We want to find the biaxial strain in the (001) plane at which BaSe (rock salt) has a minimum direct gap of 2.560 eV, within 0.002 eV. The runs are done with SCAN in GPAW 26.7.0. Keep in mind that calculations are available only at -2, -1, 0, +1 and +2 %, so the answer has to be one of these settings.

At -1 %, the first calculation yields 2.506 eV. Too low. To learn which direction helps, we make a second run at 0 % and obtain 2.554 eV. Continuing in the same direction to +2 %, we find 2.566 eV. Drawing a straight line through the last two results, we expect the target at about +1.0 %. The nearest setting we can use is +1 %, and it gives 2.560 eV. This is within the tolerance, so the search stops here.

Below, the runs described above are listed in the order in which they were carried out.

```
strain (%)  minimum direct gap (eV)
-1                            2.506
0                             2.554
2                             2.566
1                             2.560
```